The search covered 11 crystals of space group C2, and the aim was a band gap of 0.904 eV, within 0.200 eV. The band gap was obtained for each candidate in turn with r2SCAN in VASP 6.6.1. The crystal structures had been relaxed beforehand with PBE.

The values of the mean atomic mass, known in advance for each candidate, are collected below.

| candidate | mean atomic mass (u) |
|---|---|
| Co4SiGe7 | 64 |
| LaYTa2O8 | 60 |
| LuScSi2O7 | 35 |
| HfSi2O6 | 37 |
| Ti3GeO8 | 29 |
| V2FeAuO7 | 42 |
| MgScZr6Si8 | 53 |
| Hf4NbAlC6 | 75 |
| TiSi2O6 | 22 |
| BiSbSe3 | 114 |
| ZrSi2O6 | 27 |

The selection was guided by earlier results for crystals of space group C2, in which the band gap was mostly smaller where the mean atomic mass was higher.

1. The search began with Ti3GeO8, which gave 3.883 eV.
2. Since the result was too high, the search moved to LaYTa2O8, a crystal with a higher mean atomic mass of 60 u. Its value was 4.498 eV.
3. The result for LaYTa2O8 moved away from the target, against the rule of thumb, so the mean atomic mass was not all that counted. The search went on. Since the result was too high, the search moved to BiSbSe3, a crystal with a higher mean atomic mass of 114 u. Its value was 0.969 eV.

This crystal was therefore the one sought, and the search ended after three runs.